This section describes how I searched for the biaxial strain in the (0001) plane at which the minimum direct gap of Sn4TeS7 (P3m1) equals 1.20 eV within 0.01 eV, with calculations at the r2SCAN+rVV10 level in VASP 6.6.1. Before these calculations, I relaxed all structures with r2SCAN+D3(BJ). Only -1.5, 0, +1.5 and +3 % can be used as settings.

At 0 %, the first calculation yields 1.11 eV. The result falls short of the target, but from one run I cannot tell whether to increase or decrease the setting. A second run at −1.5 % gives 1.01 eV.

A linear estimate from the last two points gives about +1.3 %, so I chose the nearest available setting, +1.5 %. This yields 1.20 eV. This is within the tolerance of the target, so I stopped the search here.